### Finding the biaxial strain in the (100) plane at which ZrPtS4 (P2/m) reaches a wanted density

I search for the biaxial strain in the (100) plane at which the density of ZrPtS4 (P2/m) comes to 5.93 g/cm³, accepting a deviation of 0.02 g/cm³. Each run is a PBE+D3(BJ) calculation in the unnamed code. For the calculations, I am limited to -4.5, -3, -1.5 and 0 %.

My first calculation is at 0 %, and the result is 5.82 g/cm³. With the value too low, I use the fact that stretching a crystal usually lowers its density and pick -3 % next. This gives 6.04 g/cm³.

I draw a straight line through the last two results. It meets the target near -1.5 %, so I run at -1.5 %, the closest setting, and get 5.92 g/cm³. At -1.5 % I obtain 5.92 g/cm³, which is close enough to 5.93 g/cm³. The search took three runs.